We search 12 crystals that contain platinum for a density of states near the Fermi level of 0.443 states/eV per atom, within 0.040 states/eV per atom, with one optB88-vdW calculation in CP2K 2026.2 per candidate. Each candidate's mean atomic mass, already known, is listed in the table.

```
candidate   structure  mean atomic mass (u)
PdPtTeS           R3m                115.29
Cd3Pt2Sn          R3m                141.02
Pt4SiGe3           Pm                128.29
AuPt2          I4/mmm                195.71
HgPtTeSe       P4/mmm                150.56
TaPt2S6          C2/m                 84.83
AgPt2          I4/mmm                166.01
PtWSe4           P2/m                115.80
CaPt2P2        I4/mmm                 98.44
MgGaAgPt        F-43m                 99.24
Li2GaPt         F-43m                 69.67
YPt3       Cu3Au type                168.54
```

Among crystals that contain platinum, a higher mean atomic mass has mostly gone with a higher density of states near the Fermi level in earlier results. The choice is guided by this.

1. For the first candidate, YPt3, the density of states near the Fermi level is 0.721 states/eV per atom.
2. Too high. The next candidate has a lower mean atomic mass: Pt4SiGe3, at 128.29 u, gives 0.275 states/eV per atom.
3. A linear estimate from the last two results places the target at a mean atomic mass of about 143.45 u. The closest remaining candidate is Cd3Pt2Sn, at 141.02 u, which gives 0.470 states/eV per atom.

This result is within tolerance of the target, so this is the crystal sought.